Among 12 crystals of space group P4mm, one with a minimum direct gap of 0.386 eV (tolerance 0.090 eV) is sought. Each candidate is calculated in turn at the rVV10 level in the unnamed code.

Values of formation energy for each candidate, from earlier calculations, are listed below.

| candidate | formation energy (eV/atom) |
|---|---|
| HfGe3Sn2O9 | -1.71 |
| MgSnO2 | -1.91 |
| BaSnO2 | -2.09 |
| GeSnO2 | -1.32 |
| ZnSn3O4 | -1.35 |
| CaSnO2 | -2.14 |
| SrSnO2 | -2.11 |
| Ca2GeSnF8 | -3.11 |
| Sr2GeSnF8 | -3.19 |
| In2CdSnO4 | -1.10 |
| Ba2GeSnF8 | -3.22 |
| Ca2TiSnO6 | -2.79 |

Earlier results show that minimum direct gaps of crystals of space group P4mm mostly fall as their formation energies rise. The choice of candidates follows this. Starting with Ca2GeSnF8, the result is 3.753 eV. Above target. Next is In2CdSnO4, with a higher formation energy (-1.10 eV/atom). Result: 0.339 eV. The crystal therefore matches the target, and no further candidates are needed.